This section describes a search: at which share of In replaced by Al does the formation energy of GaIn3TeSe3 (Cm) come to -0.4787 eV/atom, within 0.0060 eV/atom? The calculations were done with PBE+D3(BJ), using SIESTA 5.4.2. For this question the available settings are 0, 33.3, 66.7 and 100 %. Intermediate values cannot be run.

Our starting point is 66.7 %, which gives -0.5350 eV/atom.

The result lies below the target, but a single run says nothing about the direction. A second run at 0 % gives -0.4504 eV/atom.

From the last two runs, a linear estimate gives about 22 %. At 33.3 %, the nearest available setting, the result is -0.4760 eV/atom.

This meets the target of -0.4787 eV/atom within the tolerance, so no further runs are needed.